To find which of 8 crystals that contain zinc reaches a formation energy of -0.2571 eV/atom to within 0.0200 eV/atom, candidates were calculated in turn using PET-OMat-S+D3(BJ) as implemented in UPET.

The candidates are listed below together with their known mean atomic masses.

| candidate | structure | mean atomic mass (u) |
|---|---|---|
| Cs6ZnSnTe6 | Cm | 124.8 |
| ZnPbTe2 | P3m1 | 131.9 |
| CdZnS2 | P-4m2 | 60.5 |
| MgZnSeS | I2_12_12_1 | 50.2 |
| Zn3CdSe2S2 | P3m1 | 66.3 |
| Zn5TeS4 | I-4m2 | 58.3 |
| Zn8Te7Se | Pmm2 | 93.5 |
| MgZn3Se2S2 | Fmm2 | 55.3 |

In earlier results for crystals that contain zinc, the mean atomic mass and the formation energy mostly rise together, and this relation guided which candidate came next.

The first candidate is Zn3CdSe2S2, whose formation energy comes out as -0.6872 eV/atom. As the value is below the target, Cs6ZnSnTe6 is chosen next for its higher mean atomic mass of 124.8 u, and it gives -0.8480 eV/atom. The value for Cs6ZnSnTe6 departs from the expected trend, and the mean atomic mass is therefore not all that counts. As the value is below the target, ZnPbTe2 is chosen next for its higher mean atomic mass of 131.9 u, and it gives -0.2446 eV/atom. Its result meets the target of -0.2571 eV/atom within the tolerance, which identifies it as the crystal sought.